I looked for the pressure at which the density of Cd4HgSe4S (R3m) comes to 6.5 g/cm³, within 0.1 g/cm³, using Stillinger-Weber in LAMMPS 22 Jul 2025. Runs are possible only at 0, 2, 4 and 6 GPa.

Starting at 0 GPa gives 6.1 g/cm³. The value so far is too low. Since pressure raises the density, the next run was 2 GPa, which gave 6.3 g/cm³. A straight line through the last two runs reaches the target at about 4.0 GPa. The nearest available setting is 4 GPa, which gives 6.5 g/cm³. That is within the tolerance of the target, so the search ends here.